Calculations with PET-MAD-S 1.6 in UPET are used to find the pressure at which Zr3HfO8 (Pmmm) has a volume per atom of 10.53 Å³, to within 0.02 Å³. No settings other than 0, 3, 6 and 9 GPa were considered in the runs.

The first calculation, at 6 GPa, results in 10.65 Å³. The result is too high, and pressure lowers the volume per atom. The next setting is therefore 9 GPa, for which 10.53 Å³ is obtained. With this, the tolerance is satisfied. In total, two runs were made.